### Finding a crystal with a chosen maximum zone-centre phonon frequency without LO shift among crystals with the half-Heusler structure

Among 8 crystals with the half-Heusler structure, we want the one that reaches a maximum zone-centre phonon frequency without LO shift of 295.0 cm⁻¹, within 5.0 cm⁻¹. We compute the maximum zone-centre phonon frequency without LO shift with SevenNet-0 in SevenNet, one crystal after another.

Earlier calculations already give the mean nearest-neighbour distance of each candidate, so we list them here.

```
candidate  mean nearest-neighbour distance (Å)
NiMoSi                                    2.41
ZrCoP                                     2.48
PtReSb                                    2.67
TaNiSi                                    2.44
KInRh                                     2.96
ErHgSn                                    2.98
NiPtSi                                    2.40
ZrCoAs                                    2.54
```

Here the mean nearest-neighbour distance helps us. For crystals with the half-Heusler structure, earlier results show that a larger mean nearest-neighbour distance mostly means a lower maximum zone-centre phonon frequency without LO shift, so we pick candidates accordingly.

1. First up is ZrCoAs. It comes out at 202.6 cm⁻¹.
2. Too low. We move to a smaller mean nearest-neighbour distance and take NiPtSi, whose mean nearest-neighbour distance is 2.40 Å. It gives 333.0 cm⁻¹.
3. The linear estimate from our last two results points to a mean nearest-neighbour distance of about 2.44 Å. We take TaNiSi, nearest at 2.44 Å, and get 263.5 cm⁻¹.
4. A straight line through the last two results aims at a mean nearest-neighbour distance near 2.42 Å. So we run NiMoSi, whose mean nearest-neighbour distance of 2.41 Å is the closest left, and get 285.1 cm⁻¹.

Look at what the four runs give us. Together with the search rule, they say the crystal we want has a mean nearest-neighbour distance between 2.40 Å and 2.41 Å, with 295.0 cm⁻¹ as the aim. No candidate we have not tried yet lands in that range, so the search stops here. The nearest value belongs to NiMoSi, at 285.1 cm⁻¹.